Goal: find, among 11 crystals of space group Pm, a crystal with a band gap of 4.57 eV, within 0.20 eV. We run HSE06 in the unnamed code on one candidate at a time. All structures had already been relaxed with PBEsol before these calculations. For guidance, this is the known mean atomic mass of each candidate:

```
candidate	mean atomic mass (u)
HfTi2GeO8	39.57
TaNbO5	50.55
Sn2Pb6Te2Se5S	135.17
Al9In3S14	39.85
BiSbAsPO8	47.05
Cu2SeC2SN2	36.27
Ag2SeC2SN2	47.35
MgZn2CdO4	41.43
Au2SeC2SN2	69.63
Al5Ga3N8	28.51
Sn2Pb6Se5S3	123.23
```

In crystals of space group Pm, the trend from earlier results is that the band gap is mostly smaller where the mean atomic mass is higher. We'll let that guide the choice.

The first candidate is Sn2Pb6Se5S3, which gives 0.29 eV. Too low. Next is HfTi2GeO8, whose mean atomic mass is lower at 39.57 u, and it gives 4.95 eV. The linear estimate from the last two results says mean atomic mass should be about 46.39 u. We take BiSbAsPO8, with 47.05 u, the closest left, and get 4.66 eV. So the search stops here: this crystal is the one, found after three runs.